**Setting the pressure for a given lattice parameter c of Ag3Au3Sb2 (R3m)**

Sought is the pressure at which Ag3Au3Sb2 (R3m) has a lattice parameter c of 22.476 Å (within 0.040 Å). Calculations with PBEsol in VASP 6.6.1 are used for this. Only the settings 0, 4, 8 and 16 GPa can be used for the runs.

A first run at 0 GPa gives 23.266 Å.
Because pressure usually shortens the lattice parameters, a value that is too high indicates on which side the next setting should lie. The setting 8 GPa was taken and yielded 22.802 Å.
The linear estimate from the last two runs is about 13.6 GPa. At 16 GPa, the closest setting available, 22.462 Å is obtained.
Since the tolerance is satisfied, the search stops at this point, after three runs.